## Electron affinity across films that contain lithium: finding a match to the target

The aim is to find, among 13 films that contain lithium, a crystal whose electron affinity is 1.94 eV to within 0.10 eV. Each candidate is calculated in turn with PBE using VASP. From earlier calculations, the band gap of each candidate is already known:

<table>
<tr><th>candidate</th><th>crystal structure</th><th>film</th><th>band gap (eV)</th></tr>
<tr><td>LiGaSe2(11-20)</td><td>–</td><td>8 Å, Se at the surface</td><td>1.35</td></tr>
<tr><td>BaLiBi(10-10)</td><td>P-62m</td><td>21.8 Å</td><td>0.43</td></tr>
<tr><td>LiCdAs(110)</td><td>half-Heusler</td><td>4.5 Å</td><td>1.00</td></tr>
<tr><td>LiLaTiO4(100)</td><td>P4/nmm</td><td>5.6 Å</td><td>1.87</td></tr>
<tr><td>Li2ZrO3(010)</td><td>C2/c</td><td>9.1 Å</td><td>3.05</td></tr>
<tr><td>LiMgH3(11-20)</td><td>R3c</td><td>7.4 Å</td><td>2.98</td></tr>
<tr><td>LiMnAsO4(100)</td><td>I-4</td><td>12.4 Å</td><td>1.47</td></tr>
<tr><td>LiCuH2(110)</td><td>I-42d</td><td>9.0 Å</td><td>1.65</td></tr>
<tr><td>Li2HIO(001)</td><td>Pnma</td><td>6.6 Å</td><td>3.92</td></tr>
<tr><td>LiBO2(110)</td><td>I-42d</td><td>8.9 Å</td><td>5.50</td></tr>
<tr><td>Na3LiI4(10-10)</td><td>R-3m</td><td>5.2 Å</td><td>3.05</td></tr>
<tr><td>LiInTe2(11-20)</td><td>P3m1</td><td>6.9 Å</td><td>1.18</td></tr>
<tr><td>Li2ClF(11-20)</td><td>P3m1</td><td>14.2 Å</td><td>5.45</td></tr>
</table>

Earlier results for films that contain lithium show that those with a larger band gap mostly have a smaller electron affinity, which helps guide the choice of the next candidate.

1. The search begins with LiBO2(110), for which the electron affinity is 1.01 eV.
2. Being too low, this calls for a candidate with a band gap that is smaller. Li2HIO(001), at 3.92 eV, gives 2.08 eV.
3. That is too high, so the next candidate should have a band gap that is larger: Li2ClF(11-20), with 5.45 eV. It gives 1.90 eV.

This crystal fits the requirement, so no further candidates need to be checked.